We seek, among 13 crystals that contain niobium, a crystal with a density of states near the Fermi level of 0.43 states/eV per atom. A deviation of 0.05 states/eV per atom is accepted. Each candidate is calculated separately with PBE, using Quantum ESPRESSO.

We begin with known results. Earlier calculations provide the volume per atom of each candidate, as listed below.

```
candidate,structure,volume per atom (Å³)
Ta2NbCN2,Amm2,11.751
Ti3Nb,I4/mmm,17.551
Ta2Nb3P5,R-3m,16.259
Nb3Sn,Pm-3n,18.796
NbS,NiAs type,15.991
NbCr2,cubic Laves,14.020
ZrNbO4,P-4m2,11.144
TaNb4,Fmmm,18.134
NbAlCoRu,P4mm,14.038
Nb6SiAs,Pm-3,16.834
TiNb2CN2,P-3m1,10.576
ZrTiNbN3,I4mm,10.934
TiNbAlC,P6_3mc,14.256
```

The choice is guided by a trend. For crystals that contain niobium, those with a larger volume per atom mostly show a higher density of states near the Fermi level.

1. A first calculation, for NbS, gives a density of states near the Fermi level of 1.32 states/eV per atom.
2. This is too high. The next candidate should have a smaller volume per atom. We take TiNb2CN2, with a volume per atom of 10.576 Å³. It gives 0.44 states/eV per atom.

The result matches the target of 0.43 states/eV per atom. This crystal is the one sought.